# Search among crystals that contain cobalt for a target transverse speed of sound

The aim of this search is a transverse speed of sound of 2.529 km/s within 0.070 km/s among 12 crystals that contain cobalt. The transverse speed of sound of each candidate was calculated individually with PBEsol in VASP. Each candidate's mean atomic mass is known in advance, as shown in the table below.

```
candidate,structure,mean atomic mass (u)
NbCoGe,half-Heusler,74.82
Al3CoCu,P3m1,40.69
CoNiSi4,P4/mmm,38.33
TiAlCo,I4mm,44.59
CoRu2Sn,Heusler,94.95
CoCu3,Cmmm,62.39
Co3Ni,Cu3Au type,58.87
CoNiCu2,Pmmm,61.18
CoRu2W,P4/mmm,111.23
CoAg2Sn2,P-6m2,102.42
CoAg3,Cu3Au type,95.64
Al2Co,CdI2 type,37.63
```

Earlier results for crystals that contain cobalt show that those with a higher mean atomic mass mostly have a lower transverse speed of sound. I used this to guide the choice of the next candidate. The transverse speed of sound of Al3CoCu, the first candidate, is 4.277 km/s. Since the result exceeds the target, the next candidate has a higher mean atomic mass. I took CoAg3 (95.64 u) and obtained 1.860 km/s. A linear estimate from the last two points gives a mean atomic mass of about 80.43 u, so I chose NbCoGe, whose mean atomic mass of 74.82 u is the nearest among the remaining candidates. This gives 3.566 km/s. From a linear estimate based on the last two results, the target corresponds to a mean atomic mass near 87.48 u. The closest remaining candidate is CoRu2Sn, with 94.95 u. Its result is 2.567 km/s. With this result, the crystal meets the target value 2.529 km/s, and no further candidates were needed.